Finding the share of Ti replaced by Hf that gave Ti3VO8 (C2/m) a set lattice parameter c

Task: find the share of Ti replaced by Hf at which the lattice parameter c of Ti3VO8 (C2/m) reached 4.682 Å, within 0.008 Å. Calculations were run with SevenNet-l3i5 in SevenNet. Only the settings 0, 33.3, 66.7 and 100 % were available for runs.

Run 1 was made at 100 % and gave 4.795 Å. The first run had used a setting at one end of the range, and its result was too high. Only settings on one side were left, so 66.7 % came next. It gave 4.749 Å. Fitting a straight line to the last two runs gave about 18 %. The closest setting on hand, 33.3 %, was run next and gave 4.681 Å. This result was close enough to the target of 4.682 Å, within the tolerance, and the search was finished.

The runs were as follows, in the order they were done.

| share replaced (%) | c (Å) |
|---|---|
| 100 | 4.795 |
| 66.7 | 4.749 |
| 33.3 | 4.681 |